The target is a minimum optical phonon frequency of 34.6 cm⁻¹, with a tolerance of 3.0 cm⁻¹. There are 12 crystals of space group P3m1 to choose from. We calculate them one at a time, with PBE in VASP 6.6.1.

Here are the candidates with their mean atomic mass. These values are known in advance.

| candidate | mean atomic mass (u) |
|---|---|
| TaNbCN | 75.0 |
| Mn2TeSe | 79.1 |
| ZnSnTeSe | 97.7 |
| MgCdO2 | 42.2 |
| HgPbS2 | 118.0 |
| LaYS3 | 64.8 |
| MgZrSeC | 51.6 |
| AlBBiAs | 80.4 |
| GaBSbAs | 69.3 |
| MgPbTeSe | 109.5 |
| ZnPbS2 | 84.2 |
| ScAlAs2 | 55.4 |

Earlier work on crystals of space group P3m1 gives us a hint. If the mean atomic mass is higher, the minimum optical phonon frequency is mostly lower. We follow this hint when choosing.

First we calculate Mn2TeSe. The result is 44.4 cm⁻¹. The result is above what we want. We turn to ZnPbS2, which has a higher mean atomic mass of 84.2 u. Its calculation gives 34.6 cm⁻¹. This crystal fits. The search is over.